The biaxial strain in the (0001) plane is varied until the density of Cd4Hg2Te5Se (P3m1) lies within 0.02 g/cm³ of 6.51 g/cm³. The density is obtained with Stillinger-Weber in LAMMPS. Only the settings -2.4, -1.2, 0, +1.2 and +2.4 % are available for calculation.

Run 1 is at 0 % and gives 6.61 g/cm³. The search has so far given a value that is too high. We used the fact that stretching a crystal usually lowers its density to choose the next setting. That setting is +2.4 %. The result is 6.43 g/cm³. A linear estimate from the last two runs places the target near +1.3 %. The run at +1.2 %, the nearest available setting, gives 6.52 g/cm³. The target is met within the tolerance. The search ends with this run.